This part concerns LiH (rock salt). Using PBEsol calculations in VASP 6.6.1, I search for the share of Li replaced by Na at which its Debye temperature is 520.88 K, give or take 30.00 K. I can only run calculations at the following settings: 0, 25, 75 and 100 %.

At 0 % I get 1197.23 K. Since the first value, taken at one end of the available settings, was too high, the remaining candidates all lie on a single side. Next comes 75 %, and it gives 593.03 K.

The result is still short of the target, so I went further, to 100 %. The result there is 513.39 K. That is close enough to the target of 520.88 K, and the search ends here.

For reference, here are the runs from this report in the order in which I carried them out.

```
share replaced (%)	elastic Debye temperature (K)
0	1197.23
75	593.03
100	513.39
```